Which of 14 crystals of space group P-6m2 has an elastic constant C44 of 74 GPa, within 6 GPa? Candidates are calculated one at a time with PET-OMAD-S in UPET.

The table below collects the mean nearest-neighbour distance of each candidate, known from previous calculations.

```
candidate,mean nearest-neighbour distance (Å)
BaAlSi,2.8328
TaNb2C3,2.2517
Cu6RhIr,2.5524
TiNb2N3,2.1808
TaMo4CN4,2.1688
TiWSi2,2.5712
NiIrRu2,2.5718
Mg2Cd3Ag3,2.9336
NaCa6LiN2,2.6327
La2Sc2Si3,2.6761
La2Cu2SnPb,2.8815
NiRu2Mo,2.5886
ZrHfNb2N4,2.2098
NiRh3,2.5736
```

For crystals of space group P-6m2, past results show a larger mean nearest-neighbour distance usually together with a lower elastic constant C44. Candidates are picked accordingly.

NaCa6LiN2 is calculated first and gives 1 GPa.

With the value too low, TaNb2C3 comes next for its smaller mean nearest-neighbour distance of 2.2517 Å, and it gives 76 GPa.

Close enough to 74 GPa. This crystal is the one, found after two runs.